### Choosing the pressure at which TiNiSi4 (Amm2) attains a required lattice parameter a

At which pressure does the lattice parameter a of TiNiSi4 (Amm2) reach 3.5890 Å, to within 0.0020 Å? Calculations with PBE in VASP are used to find out. The choice of settings is limited to 0, 2, 4 and 8 GPa, and no further values can be calculated.

The first run, at 0 GPa, gives 3.6113 Å. The current value is too high. It is known that pressure usually shortens the lattice parameters, so the appropriate next step is 4 GPa, for which the value is 3.5895 Å. The value lies inside the tolerance, so the search finishes with two runs.